### A chosen electron affinity sought among films with (110) faces that contain selenium

Calculations with PBE in GPAW, one candidate at a time, look for an electron affinity of 3.94 eV within 0.03 eV among 8 films with (110) faces that contain selenium. Geometries come from a relaxation with PBEsol.

Below are the band gaps of all candidates, as calculated earlier.

| candidate | crystal structure | film | band gap (eV) |
|---|---|---|---|
| InCuSe2(110) | I-42d | 6.1 Å | 0.703 |
| Si3SeO5(110) | – | 11 Å, Se at the surface | 2.740 |
| Pb3TeSe2(110) | I4/mmm | 12.5 Å | 0.734 |
| MgCdSe2(110) | I-42d | 4.2 Å | 2.651 |
| GaAgSe2(110) | I-42d | 6.3 Å | 1.416 |
| SnSe(110) | rock salt | 8.4 Å | 0.653 |
| Pb5TeSe4(110) | C2/m | 8.2 Å | 1.008 |
| ZnSe(110) | zinc blende | 17.9 Å | 1.694 |

Earlier results for films with (110) faces that contain selenium show that a larger band gap mostly goes with a smaller electron affinity. This guides the choice of candidates.

Candidate 1 is GaAgSe2(110), with an electron affinity of 4.30 eV.

Above the target, so a larger band gap is tried next. MgCdSe2(110), at 2.651 eV, gives 3.43 eV.

By a straight line through the last two results, the target lies near a band gap of 1.927 eV. ZnSe(110), at 1.694 eV, comes nearest and gives 3.93 eV.

This crystal is the one looked for, and the search ends here.